Among 10 crystals that contain antimony, we want one whose longitudinal speed of sound is 3.842 km/s, within 0.060 km/s. The longitudinal speed of sound is calculated for each candidate in turn, with MACE-MPA-0 in MACE.

Earlier calculations give the following mean nearest-neighbour distance for each candidate.

| candidate | mean nearest-neighbour distance (Å) |
|---|---|
| Ga5SbP4 (I-4) | 2.4141 |
| Ga2In2Sb3P (Amm2) | 2.6115 |
| Fe2BSb (P2_1) | 2.1663 |
| Al2SbAs (P3m1) | 2.5279 |
| ScCdSbS (R3m) | 2.6063 |
| Ga3B2SbAs3N3 (P31m) | 1.9308 |
| ZnSiSb2 (R3m) | 2.6075 |
| InBSbN (R3m) | 1.8884 |
| AlGa2SbAs2 (P3m1) | 2.5177 |
| AlGa2In3Sb6 (P31m) | 2.7277 |

Earlier results for crystals that contain antimony show that a larger mean nearest-neighbour distance mostly goes with a lower longitudinal speed of sound. We use that to guide the choice.

First up is Ga5SbP4, with a longitudinal speed of sound of 5.450 km/s. Since the value is too high, we try AlGa2In3Sb6, which has a larger mean nearest-neighbour distance of 2.7277 Å. Result: 3.739 km/s. A straight line through the last two results puts the target at a mean nearest-neighbour distance of about 2.7088 Å. Of the crystals left, Ga2In2Sb3P comes nearest, at 2.6115 Å, and it gives 3.809 km/s. So this is the one, and the search ends here.